This record asks which of 10 crystals of space group Cm has a minimum optical phonon frequency of 31.77 cm⁻¹, to within 4.00 cm⁻¹. The minimum optical phonon frequency is calculated for one candidate at a time with PBE in the unnamed code. For each candidate, the bulk modulus is already known from earlier calculations and is given here.

| candidate | bulk modulus (GPa) |
|---|---|
| Sc2Nb2AgAu | 109.9 |
| Ga2In3As2P3 | 59.5 |
| TaNb2P3 | 193.9 |
| GaIn2BiSb2 | 36.3 |
| AlGa4InN6 | 165.9 |
| TaNb3As2P2 | 176.9 |
| TaNb2Bi3 | 110.8 |
| Y2HfGeO7 | 112.9 |
| GaIn3Sb4 | 38.0 |
| Ag4GeCS6 | 18.7 |

Earlier work on crystals of space group Cm suggests that their bulk moduli and minimum optical phonon frequencies mostly rise together, a higher bulk modulus going with a higher minimum optical phonon frequency. That guided the selection here.

The search begins with Ag4GeCS6, whose minimum optical phonon frequency comes out at 20.68 cm⁻¹.

As the result falls short of the target, the next candidate has a higher bulk modulus. GaIn3Sb4 (38.0 GPa) yields 29.40 cm⁻¹.

This crystal meets the target within the tolerance, and the search finished after two runs.